Using HSE06@PBE in GPAW, we calculate the ionisation energy of 12 films that contain gallium in sequence until one reaches 8.41 eV within 0.07 eV. All structures had been relaxed with PBEsol prior to these calculations. Previous calculations provide the following values of band gap for the candidates:

| candidate | crystal structure | film | band gap (eV) |
|---|---|---|---|
| AlGa3In2N6(10-10) | P31m | 4.9 Å | 1.85 |
| Ga3AsP2(100) | I-4m2 | 5.8 Å | 0.85 |
| Ga3As2P(100) | Imm2 | 3.9 Å | 2.32 |
| Ga2InAs2P(100) | I-4m2 | 4.0 Å | 1.87 |
| Al3GaS6(010) | Cm | 3.6 Å | 2.71 |
| AlGaO3(100) | C2/m | 17.7 Å | 5.04 |
| GaInS2(100) | Pmn2_1 | 7.5 Å | 2.14 |
| Ga2In2Sb3P(11-20) | – | 9 Å, P at the surface | 1.57 |
| LiGaS2(10-10) | P-3m1 | 12.2 Å | 2.33 |
| GaInS3(11-20) | R3c | 9.5 Å | 1.92 |
| AlGaInAs3(010) | Imm2 | 6.2 Å | 0.77 |
| Al3Ga2As3P2(010) | Cm | 7.9 Å | 1.88 |

The choice of the next candidate follows a trend seen in earlier results for films that contain gallium: a larger band gap mostly accompanies a higher ionisation energy.

The first candidate is Ga2In2Sb3P(11-20), with an ionisation energy of 5.24 eV. The result falls short of the target. We turn to Al3GaS6(010), whose band gap is larger at 2.71 eV, and obtain 6.30 eV. From a straight line through the latest two points, the target corresponds to a band gap of about 4.98 eV. We calculate AlGaO3(100) (5.04 eV), the closest match, and obtain 8.42 eV. No further candidates need to be examined, since this crystal meets the tolerance.